The volume per atom of Sr2Pb2As3Cl3 (Cm) is to be brought to 31.0 Å³ (tolerance 0.3 Å³) by varying the share of As replaced by Bi. Each run uses PBE in VASP 6.6.1. Only the following settings are open for runs: 0, 33.3, 66.7 and 100 %.

First run at 0 %: 29.3 Å³.

The starting setting was the end of the available range, and its value was too low. The search can move in one direction only. Next: 33.3 %, giving 31.0 Å³. That meets the target 31.0 Å³ within tolerance. Search stopped after two runs.